For WMoS4 (P-6m2), the strain along [11-20] under uniaxial stress is varied until the uniaxial stress reaches −3.3 GPa within 0.6 GPa. Each run is a PBE+D3(BJ) calculation in GPAW. No values are stored for settings other than -2.4, -1.2, +1.2 and +2.4 %.

The search opens with a run at −2.4 %, which gives −6.1 GPa. It is known that more stretching needs more tensile stress. With the current value too low, the next setting is −1.2 %, and it gives −2.9 GPa. That result is close enough to −3.3 GPa, and the search stops after two runs.